At which share of Ga replaced by In does the volume per atom of AlGa5N6 (P31m) come to 13.33 Å³, within 0.10 Å³? We answer this with PBEsol runs in VASP. The setup allows runs at 0, 20, 60, 80 and 100 % and at no other settings.

At 20 % the calculation returns 11.80 Å³. The result lies below the target. To find out which way to go, we run at 0 % and get 11.21 Å³.

A straight line through the last two runs reaches the target at about 72 %. The nearest available setting is 80 %, and it gives 13.76 Å³. Drawing a straight line through the last two points puts the target near 67 %. At 60 %, the nearest option, we obtain 13.07 Å³. Between the neighbouring settings 60 % and 80 %, the result passes 13.33 Å³, but neither run lands within the tolerance. The closest setting is 60 % with 13.07 Å³. A linear estimate places the target at roughly 68 %.